# Which number of layers brings HfSe2 (CdI2 type) to the desired band gap

The task was to determine the number of layers that brings the band gap of HfSe2 (CdI2 type) to 0.90 eV within 0.01 eV. I used r2SCAN+rVV10 in VASP for this. All structures had first been relaxed with r2SCAN+D3(BJ), and the calculations were made on those. As it stands, we can compute results at 1, 2, 3 and 4 layers and at no other settings.

The calculation at 4 layers, the first of the series, gave 0.84 eV.

2 layers was tried next, because the first run, made at the end of the range of settings, gave a value that was too low and left candidates on one side only. It gave 0.90 eV.

As this is within the tolerance, no further runs were needed. The search took two runs in total.